## Selecting a crystal with a target formation energy from crystals of space group Fd-3m that contain arsenic

We searched 9 crystals of space group Fd-3m that contain arsenic for a crystal whose formation energy equals 0.102 eV/atom to within 0.020 eV/atom, calculating one candidate at a time with PBE in VASP 6.6.1. The mean atomic mass was already known for every candidate and is listed below.

```
candidate	mean atomic mass (u)
Na8MnAs4	41.43
Ge3As4	73.94
Pb2As2O7	61.48
Sn3As4	93.69
Ni5BiAs	82.48
Fe3Pd2BiAs	94.90
Co5SbAs	70.19
Na8CrAs4	41.20
Co3Pd2BiAs	96.22
```

The choice was guided by earlier results for crystals of space group Fd-3m that contain arsenic, in which a higher mean atomic mass mostly went with a higher formation energy.

The first candidate was Ge3As4, for which the formation energy came out as 0.237 eV/atom. The value was above the target. A crystal with a lower mean atomic mass, Co5SbAs at 70.19 u, was calculated next and yielded 0.111 eV/atom. The crystal Co5SbAs met the target with 0.111 eV/atom, after two runs.